The biaxial strain in the (001) plane at which the mean nearest-neighbour distance of ZrNbF6 (Fm-3m) reaches 2.101 Å within 0.003 Å is sought. It is determined by PBE calculations with SIESTA. Calculations can be carried out only at -3, -1.5, 0, +1.5 and +3 %.

At 0 %, a value of 2.081 Å is obtained. It is known that stretching a crystal usually moves its atoms apart. With the current value too low, +1.5 % was therefore chosen next, and 2.093 Å was obtained.

A straight line through the last two runs reaches the target at about +2.5 %. The nearest available setting is +3 %, which gives 2.102 Å. This result lies within the tolerance of the target value, so no further runs were made.